Calculations with r2SCAN in VASP 6.6.1 are used to determine the share of Ag replaced by Pd at which the lattice parameter a of Ag5Hg4 (I4/mmm) equals 9.078 Å, within a tolerance of 0.020 Å. Each run must use one of the following settings: 0, 20, 60, 80 and 100 %.

We begin at 60 % and obtain 8.871 Å. This lies below the target. A second run at 0 % is needed to establish the direction, and it gives 9.073 Å. With this value the target of 9.078 Å is met within the tolerance, and the search is finished.